A density of states near the Fermi level to order: choosing from films that contain hafnium

My aim was a crystal with a density of states near the Fermi level of 0.517 states/eV per atom, within 0.040 states/eV per atom, chosen from 10 films that contain hafnium. I calculated each candidate's density of states near the Fermi level in turn with PBE in GPAW. For each candidate, the mean nearest-neighbour distance is known from earlier calculations. Here are the values.

```
candidate       crystal structure    film  mean nearest-neighbour distance (Å)
HfC(001)                rock salt  18.6 Å                                2.292
HfSi(100)                    Pnma   6.9 Å                                2.547
Hf3Sb(0001)              P6_3/mmc  10.3 Å                                3.025
HfGa(11-20)               WC type   9.4 Å                                2.852
Hf3Ge2(100)                P4/mbm   3.6 Å                                2.773
HfPtSi2(010)               Pmc2_1  13.6 Å                                2.548
ZrHfNiP(010)               P2_1/m   3.6 Å                                2.433
ZrHfZn2(110)                 P4mm   8.7 Å                                2.777
HfN(001)                rock salt  13.6 Å                                2.223
Hf2TaNbC4(010)               C2/m   8.1 Å                                2.176
```

Among films that contain hafnium, earlier results suggest that a larger mean nearest-neighbour distance mostly goes with a higher density of states near the Fermi level. That gave me a way to choose.

I started with Hf2TaNbC4(010), which gives 0.281 states/eV per atom.

That is too low, so next comes a crystal with a larger mean nearest-neighbour distance: HfC(001), with 2.292 Å. It gives 0.126 states/eV per atom.

That step with HfC(001) took me further from the target, which shows that the mean nearest-neighbour distance is not everything. The search goes on. Falling short of the target, I turned to a crystal with a larger mean nearest-neighbour distance, HfPtSi2(010) at 2.548 Å. It gives 0.567 states/eV per atom.

A linear estimate points to a mean nearest-neighbour distance of roughly 2.519 Å. Among the remaining crystals, HfSi(100) is closest at 2.547 Å, and its result is 0.500 states/eV per atom.

That value is what I was looking for, so the search ends with this crystal.